Target: a formation energy of -2.173 eV/atom, within 0.080 eV/atom. Candidates: 10 crystals with the rock-salt structure. Method: optB88-vdW in SIESTA, one crystal per run.

Each candidate's mean atomic mass is known beforehand and appears in the table below.

| candidate | mean atomic mass (u) |
|---|---|
| TiN | 30.94 |
| PbTe | 167.40 |
| PbO | 111.60 |
| InN | 64.41 |
| MnO | 35.47 |
| CdO | 64.20 |
| MgO | 20.15 |
| GeTe | 100.11 |
| PbS | 119.63 |
| HfN | 96.25 |

For crystals with the rock-salt structure, previous results indicate that the formation energy mostly rises with the mean atomic mass: a higher mean atomic mass tends to mean a higher formation energy. The choice of candidate follows this trend.

Run 1: InN, giving 0.022 eV/atom. That is above the target, so the next candidate should have a lower mean atomic mass: MgO, whose mean atomic mass is 20.15 u. It gives -3.102 eV/atom. A straight line through the last two results suggests a mean atomic mass near 33.31 u. MnO, at 35.47 u, is the nearest remaining candidate and yields -1.534 eV/atom. The last two results, joined by a straight line, indicate a mean atomic mass of about 29.23 u. The next candidate is therefore TiN, whose mean atomic mass of 30.94 u is closest, and the calculation gives -2.191 eV/atom. That meets the requirement, and this crystal is the one the search was after. The search took four runs.